Question: which of the 17 crystals of space group P3m1 has an effective hole mass of 0.321 mₑ, within 0.020 mₑ? The effective hole mass is calculated with PBEsol in GPAW 26.7.0, one candidate at a time. Minimum direct gap of the candidates, from earlier calculations:

```json
[
  {"candidate": "Mg4TeSeS2", "minimum direct gap (eV)": 1.370},
  {"candidate": "NaLi5Sb2", "minimum direct gap (eV)": 1.365},
  {"candidate": "BeCd2Te2Se", "minimum direct gap (eV)": 0.551},
  {"candidate": "MgHgS2", "minimum direct gap (eV)": 0.797},
  {"candidate": "Be2Cd4Se3S3", "minimum direct gap (eV)": 0.953},
  {"candidate": "Zn2BeSeS2", "minimum direct gap (eV)": 1.946},
  {"candidate": "Si5GeC6", "minimum direct gap (eV)": 2.994},
  {"candidate": "MgCd2Se3", "minimum direct gap (eV)": 0.954},
  {"candidate": "Mg2Zn4Te3Se3", "minimum direct gap (eV)": 0.664},
  {"candidate": "CsTiTlH6", "minimum direct gap (eV)": 1.564},
  {"candidate": "Mg5HgSe2S4", "minimum direct gap (eV)": 1.265},
  {"candidate": "HfSi7C8", "minimum direct gap (eV)": 1.228},
  {"candidate": "MgCd3TeSe3", "minimum direct gap (eV)": 0.611},
  {"candidate": "CaZn2SeS2", "minimum direct gap (eV)": 1.589},
  {"candidate": "HfSi4C5", "minimum direct gap (eV)": 1.330},
  {"candidate": "Zn6SeS5", "minimum direct gap (eV)": 1.575},
  {"candidate": "Zn5CdS6", "minimum direct gap (eV)": 1.595}
]
```

The choice is guided by earlier results for crystals of space group P3m1, in which those with a larger minimum direct gap mostly also have a larger effective hole mass. The first candidate is Zn6SeS5. Its effective hole mass: 0.405 mₑ. Too high. Next candidate, smaller in minimum direct gap: NaLi5Sb2 (1.365 eV), with 0.422 mₑ. Against the rule of thumb, NaLi5Sb2 moved the result away from the target. Minimum direct gap alone does not decide, and the search goes on. Since the last result is too high, the next candidate has a smaller minimum direct gap: HfSi7C8, at 1.228 eV, giving 0.824 mₑ. The result for HfSi7C8 moved away from the target, against the rule of thumb. So minimum direct gap is not all that counts. The search continues. Since the last result is too high, the next candidate has a smaller minimum direct gap: BeCd2Te2Se, at 0.551 eV, giving 0.189 mₑ. The linear estimate for the minimum direct gap is about 0.692 eV, and of the remaining candidates Mg2Zn4Te3Se3 comes nearest, with 0.664 eV. It gives 0.277 mₑ. Too low, so a crystal with a larger minimum direct gap is next: MgHgS2, with minimum direct gap 0.797 eV. It gives 0.316 mₑ. The target is 0.321 mₑ, and this crystal meets it. Total: six runs.